For BiFeO3 (R3m), the lattice parameter a depends on the pressure. Runs with PBEsol in VASP 6.6.1 find the pressure that gives 5.3168 Å, within 0.0070 Å. The choice of setting is limited to 0, 4, 8 and 12 GPa.

The first run, at 0 GPa, gives 5.4377 Å. Result so far: too high. From physics, pressure usually shortens the lattice parameters. The search therefore continues with 4 GPa, which gives 5.3653 Å.

A straight line through the last two runs reaches the target at about 6.7 GPa. The nearest available setting is 8 GPa. It gives 5.3215 Å. This matches 5.3168 Å within the tolerance. The search stops after three runs.